Target: a lattice parameter c of 5.2122 Å for ScTaO4 (P-4m2), within 0.0030 Å. Setting: pressure. Method: PBE in CP2K. For this, the options are 0, 1.5, 3 and 4.5 GPa, with nothing outside that list.

Run one is at 0 GPa and comes out at 5.2363 Å.

So far the result is too high, and pressure usually shortens the lattice parameters. That points to 3 GPa, and the run there gives 5.1890 Å.

By a linear estimate from the last two points, the target sits at about 1.5 GPa. The run at 1.5 GPa, the closest available, gives 5.2106 Å.

Close enough to 5.2122 Å, so no further runs are needed.